Reaching a set volume per atom in MgPb2TeSe2 (P-3m1) by changing the strain along [0001] under uniaxial stress

The question is at which strain along [0001] under uniaxial stress the volume per atom of MgPb2TeSe2 (P-3m1) reaches 28.67 Å³, within 0.01 Å³. We answer it with PBE calculations in GPAW. Any run has to use one of 0, +0.8, +1.6 and +2.4 %. Settings in between are not available.

At 0 % the result is 28.51 Å³.

We are too low at the moment. We know that stretching a crystal usually gives it more volume. That points to +1.6 %, which gives 28.66 Å³.

That is inside the tolerance. No further runs are needed.